Looking through point defects in crystals that contain cadmium for the right maximum gap near the Fermi level

The task here is to pick out, from 12 point defects in crystals that contain cadmium, one with a maximum gap near the Fermi level of 1.993 eV to within 0.070 eV. The maximum gap near the Fermi level is calculated one crystal after another, using LDA in CP2K.

From earlier calculations, the change in volume per atom of each candidate is already known:

| candidate | crystal structure | defect | change in volume (%) |
|---|---|---|---|
| Zn5CdTeSe5 | Cm | 10% Cu | −1.12 |
| Cr2CdS4 | spinel | 12.5% Co | −1.44 |
| CdAg2SnSe2S2 | Fmm2 | 25% Zn | −0.27 |
| CdHg2Te3 | Imm2 | Bi-doped, cell of 30 atoms | 2.40 |
| CdGeP2 | I-42d | 12.5% In | 1.02 |
| ZnCdSeS | R3m | Cl-doped, cell of 28 atoms | 1.62 |
| Mg6ZnCdO8 | P2/m | 6.25% F | 2.76 |
| CdSiP2 | I-42d | 25% Zn | −2.69 |
| CdS | wurtzite | 12.5% As, −0.8% biaxial strain in the (0001) plane | 1.23 |
| CdGeO3 | R-3 | 25% Sb | 7.18 |
| CdO | zinc blende | 25% Y | 3.27 |
| Cd2HgTe3 | P3m1 | P-doped, cell of 24 atoms | −3.00 |

Guide for the choice: in earlier results for point defects in crystals that contain cadmium, those with a larger change in volume per atom mostly also have a larger maximum gap near the Fermi level.

First candidate: CdSiP2 with 25% Zn. Its maximum gap near the Fermi level comes out at 1.227 eV. Too low. Going to a larger change in volume per atom, I picked CdGeP2 with 12.5% In (1.02 %), which gives 0.747 eV. With CdGeP2 with 12.5% In, the result moved off target despite its change in volume per atom. The search goes on. To bring the value up, a crystal with a larger change in volume per atom is needed. CdGeO3 with 25% Sb, with a change in volume per atom of 7.18 %, gives 2.013 eV. That is the one. Finished after three runs.